## The mean nearest-neighbour distance of Si3GeC4 (P3m1) as a function of biaxial strain in the (0001) plane

Calculations with PET-OMat-S in UPET 0.3.1 were used to determine the biaxial strain in the (0001) plane for which Si3GeC4 (P3m1) reaches a mean nearest-neighbour distance of 1.891 Å, within 0.001 Å. Calculations are available only at -1.5, -1, -0.5 and 0 %, so the answer is limited to these settings.

At 0 %, the starting point, the result is 1.904 Å. The value so far is too high, and since stretching a crystal usually moves its atoms apart, the next run moved to -0.5 %, which gave 1.901 Å. The change was in the right direction but too small, and the next run, at -1.5 %, goes further. It gives 1.891 Å. The target, 1.891 Å, is thus reached within the tolerance after three runs, and the search ends.